The task is to find, among 10 crystals that contain calcium, a crystal with an elastic constant C44 of 96 GPa, give or take 3 GPa. Calculations with MACE-MPA-0+D3(BJ), carried out in MACE 0.3.16, are made for one candidate after another. The table below lists, for each candidate, the formation energy obtained in earlier calculations.

| candidate | formation energy (eV/atom) |
|---|---|
| SrCa2Te3 (P-3m1) | -1.7197 |
| CaMgPBr (R3m) | -1.4168 |
| CaO (rock salt) | -3.2486 |
| Ba2CaTi3O9 (P-3m1) | -3.3051 |
| SrCa2S3 (P-3m1) | -2.3216 |
| SrCa2Se3 (P-3m1) | -2.1296 |
| CaSn3S4 (Pm-3m) | -0.9774 |
| BaCaSb4O12 (P-31m) | -2.1671 |
| CaZnO2 (R3m) | -2.2196 |
| Ca3Ag3As2P (P-62m) | -0.8099 |

Among crystals that contain calcium, a higher formation energy has mostly gone together with a lower elastic constant C44 in earlier results, and the search uses this to decide which candidate to try. We start with SrCa2Te3, for which the calculation gives 34 GPa. That result is too low, so a crystal with a lower formation energy comes next: Ba2CaTi3O9, whose formation energy is -3.3051 eV/atom. It gives 97 GPa. This is within the tolerance around the target of 96 GPa, so the crystal sought has been found.